Question: which pressure gives Li3SeS2 (P4/mmm) a volume per atom of 13.41 Å³, to within 0.20 Å³? Runs with CP2K at the PBEsol level settle it. The possible settings are 0, 5, 10, 15 and 20 GPa, and no others.

A first calculation at 0 GPa yields 15.51 Å³. The current value is too high. Pressure lowers the volume per atom, so 5 GPa is the next choice, and it gives 14.28 Å³.

From a straight line through the last two runs, the estimate is 8.5 GPa. The run at 10 GPa, nearest to it, gives 13.42 Å³. That matches 13.41 Å³ within tolerance, so the search stops here, after three runs.